# How strain along [100] under uniaxial stress controls the volume per atom of AlGa2InO6 (Cm)

At what strain along [100] under uniaxial stress does the volume per atom of AlGa2InO6 (Cm) reach 11.304 Å³, within 0.008 Å³? Calculations with SevenNet-l3i5 in SevenNet 0.13.0 answer this. Each run must use one of the listed settings. These are -3, -2, -1 and 0 %.

Run one is at −2 %. It yields 11.356 Å³. Our value is too high. Because stretching a crystal usually gives it more volume, the search moves toward −3 %. That run gives 11.303 Å³. Close enough. The target of 11.304 Å³ is reached, and the search ends after two runs. For exactly 11.304 Å³, interpolation between runs gives about −2.98 %.